At which strain along the line at right angles to a shortest lattice vector under uniaxial stress does HfSe2 (single layer) reach a minimum direct gap of 1.11 eV, within 0.01 eV? This is determined by calculations with LDA in VASP. The data set contains runs at 0, +0.8, +1.6 and +2.4 % and at no other settings.

The search starts at 0 %, which gives 1.30 eV. The search started at an end of the setting range. That run gave a value above the target, so the remaining candidates all lie on one side of it. +1.6 % is next and gives 1.18 eV.

From the last two points, a straight line predicts the target at about +2.53 %. Running at +2.4 %, the nearest available value, gives 1.12 eV. That lies within the tolerance, so no further runs are made.